## Which of the crystals of three elements comes closest to the wanted mean nearest-neighbour distance

Candidates from a set of 12 crystals of three elements are calculated in turn, with MACE-MPA-0 in MACE 0.3.16, until one has a mean nearest-neighbour distance within 0.04 Å of 1.84 Å.

The candidates and their known mean atomic masses are listed here.

| candidate | mean atomic mass (u) |
|---|---|
| Pd6Si2Ge (P-62m) | 85 |
| CsSrBr3 (Pnma) | 92 |
| YMn6Sn6 (P6/mmm) | 87 |
| TaNbCo4 (P-3m1) | 85 |
| Cd4TeSe3 (Cm) | 102 |
| Hg2Pb3Se5 (C2/m) | 142 |
| ZrSiGe2 (Pmm2) | 66 |
| ScAgO2 (P6_3/mmc) | 46 |
| TiSiO4 (Pmmm) | 23 |
| NaLi7O4 (R-3m) | 11 |
| Ga3AsP2 (C222) | 58 |
| HfSnO4 (Pnc2) | 60 |

For crystals of three elements, earlier results indicate that the mean nearest-neighbour distance is mostly larger where the mean atomic mass is higher. This serves as a guide.

1. ScAgO2 is calculated first and gives a mean nearest-neighbour distance of 2.12 Å.
2. This is too high, so a crystal with a lower mean atomic mass is next: TiSiO4, with 23 u. It gives 1.85 Å.

This is the crystal sought. The search ends after two runs.